### Finding the share of Se replaced by Te that gives Bi2Sb2Se3S3 (R3m) the wanted mean nearest-neighbour distance

Here the target is a mean nearest-neighbour distance of 2.83 Å for Bi2Sb2Se3S3 (R3m), within 0.01 Å, and the quantity we vary is the share of Se replaced by Te. Calculations are done with PBE+D3(BJ) in VASP. Keep in mind that calculations are available only at 0, 16.7, 50, 83.3 and 100 %, so the answer has to be one of these settings.

A first run at 0 % gives 2.78 Å. A value that is too low at an extreme setting leaves only one direction open. Accordingly, 50 % was examined next, and it gave 2.80 Å. Since the last step helped but did not reach the target, we push on to 83.3 % and get 2.83 Å. That is close enough to the target of 2.83 Å, and the search ends after three runs.

The table below lists all runs described above, in the order in which they were made.

| share replaced (%) | mean nearest-neighbour distance (Å) |
|---|---|
| 0 | 2.78 |
| 50 | 2.80 |
| 83.3 | 2.83 |